# Poisson's ratio of LaZn (CsCl type) as a function of share of Zn replaced by Mg

Which share of Zn replaced by Mg gives LaZn (CsCl type) a Poisson's ratio of 0.272, within 0.001? This is found by calculation, with PBE in the unnamed code. Runs are possible only at 0, 25, 50, 75 and 100 %.

At 75 %, the first calculation gives 0.252.

That is too low, and one run does not show which way to go. A second run at 25 % gives 0.267.

A straight line through the last two runs reaches the target at about 8 %. The nearest available setting, 0 %, gives 0.273.

This is close enough, and the search ends.